The question was at which pressure the shortest interatomic distance of ZnCu (CsCl type) reached 2.579 Å, within 0.002 Å. We answered it with PBE calculations in the unnamed code. The available settings were -2, -1, 0, 0.9, 2.1, 4.5, 9, 22.5 and 30 GPa. No others could be used.

A first run at 0 GPa came out at 2.567 Å.

The current value was too low. The next step followed from the fact that pressure usually brings the atoms closer together. We chose -2 GPa. It gave 2.582 Å.

The target lay between the results at -2 GPa and 0 GPa. So we tried -1 GPa, between them. It gave 2.574 Å.

The target of 2.579 Å fell between the results for -2 GPa and -1 GPa. These were neighbours among the settings. Neither came within the tolerance. The search found no setting. The nearest result was 2.582 Å, for -2 GPa. A linear estimate put the target at about -1.63 GPa.